Which of the 17 crystals of 5 elements reaches a Debye temperature of 452 K, within 20 K? The candidates are calculated in turn with SevenNet-0, using SevenNet.

Values of the mean nearest-neighbour distance from earlier calculations are available for all candidates and are listed below.

```json
[
  {"candidate": "Cd3Pb3Te3SeS2 (Cm)", "mean nearest-neighbour distance (Å)": 2.92},
  {"candidate": "Ba2Na4SrCaBi4 (C2/m)", "mean nearest-neighbour distance (Å)": 3.26},
  {"candidate": "ZrHfSiGeO8 (Pmmm)", "mean nearest-neighbour distance (Å)": 1.93},
  {"candidate": "MgCd4HgSeS5 (Cm)", "mean nearest-neighbour distance (Å)": 2.55},
  {"candidate": "NaTa2Ag3Sb2O12 (R3)", "mean nearest-neighbour distance (Å)": 2.09},
  {"candidate": "Zn2Ga2CdGeO8 (Cm)", "mean nearest-neighbour distance (Å)": 1.97},
  {"candidate": "Hf2Ti2NbC4N (Imm2)", "mean nearest-neighbour distance (Å)": 2.20},
  {"candidate": "MgCu2SiSe2S2 (Fmm2)", "mean nearest-neighbour distance (Å)": 2.28},
  {"candidate": "BaScNbSnO6 (R3m)", "mean nearest-neighbour distance (Å)": 2.14},
  {"candidate": "NaLiH4Cl2O2 (Cmcm)", "mean nearest-neighbour distance (Å)": 1.48},
  {"candidate": "RbHgCO3F (P-6m2)", "mean nearest-neighbour distance (Å)": 1.84},
  {"candidate": "HfTiTaRuO8 (P-1)", "mean nearest-neighbour distance (Å)": 1.99},
  {"candidate": "ScAlGaInS6 (R3)", "mean nearest-neighbour distance (Å)": 2.46},
  {"candidate": "Mg2Zn2SiGeO8 (Imm2)", "mean nearest-neighbour distance (Å)": 1.84},
  {"candidate": "Ti2TaPd3Si2Ge (Pm)", "mean nearest-neighbour distance (Å)": 2.54},
  {"candidate": "HfWSiGeO8 (Imm2)", "mean nearest-neighbour distance (Å)": 1.87},
  {"candidate": "Zr2Sn2Te3SeS4 (Pm)", "mean nearest-neighbour distance (Å)": 2.68}
]
```

Since earlier results for crystals of 5 elements show that a larger mean nearest-neighbour distance mostly comes with a lower Debye temperature, the candidates are chosen with this in mind.

The first candidate is ScAlGaInS6, and its Debye temperature comes out as 322 K. The value is below the target, which points to a smaller mean nearest-neighbour distance. Accordingly, NaTa2Ag3Sb2O12 (mean nearest-neighbour distance 2.09 Å) is calculated and gives 442 K. The result falls within the tolerance, and the search among the crystals stops here after two runs.